## Picking a crystal by its estimated Vickers hardness from crystals of space group Amm2

The question is which of 9 crystals of space group Amm2 has an estimated Vickers hardness of 9.0 GPa, to within 0.2 GPa. To answer it, we calculate the estimated Vickers hardness candidate by candidate, using PBEsol in VASP.

Before we start, it helps to look at the volume per atom of each candidate. These values come from earlier calculations:

```
candidate,volume per atom (Å³)
AlB3Sb4,20.70
Si7Ge,20.35
AlIn3As3P,26.08
Al3GaSbAs3,24.43
Si7Sn,21.63
Ga4As3P,21.99
Si5Ge2Sn,22.28
AlGaB2N4,8.21
Al2In2SbP3,24.82
```

Here is a helpful pattern from earlier results: among crystals of space group Amm2, the estimated Vickers hardness mostly falls as the volume per atom rises. So we let the volume per atom guide our choice. For Al3GaSbAs3, the first one we try, the estimated Vickers hardness is 5.4 GPa. To bring the value up, we go to a crystal with a smaller volume per atom: Si7Sn, at 21.63 Å³. This gives 7.9 GPa. With a straight line through the last two results, the target should be at a volume per atom of about 20.40 Å³. Nearest to that among the rest is Si7Ge, at 20.35 Å³, which gives 9.1 GPa. This crystal meets the target of 9.0 GPa, so no more candidates need to be checked. In total the search took three runs.